Among 12 crystals of space group Imm2, we look for one with a minimum direct gap of 1.040 eV, within 0.040 eV, calculating each candidate separately with LDA in Quantum ESPRESSO. The candidates and their known values of the mean atomic mass are given below.

| candidate | mean atomic mass (u) |
|---|---|
| Si4GeSn5 | 77.85 |
| In2BAsP2 | 62.89 |
| Al4GaSb5 | 78.65 |
| Pb4Se3S | 137.22 |
| ScAlGaN3 | 30.61 |
| Al3As2P | 43.63 |
| YScGaN3 | 40.93 |
| Ga2S3 | 47.13 |
| Ti2SiGeO8 | 27.04 |
| Al3SbAsP | 51.43 |
| ZnCd2Te2S | 96.24 |
| Al2Ga2InAs5 | 68.28 |

Earlier results indicate that, for crystals of space group Imm2, the minimum direct gap is mostly smaller where the mean atomic mass is higher. The choice of candidates follows this pattern. The search begins with Ga2S3. Its minimum direct gap is 1.483 eV. This is too high, so a crystal with a higher mean atomic mass is tried next: Al4GaSb5, whose mean atomic mass is 78.65 u. It gives 1.033 eV. With this result, the search has found its crystal after two runs.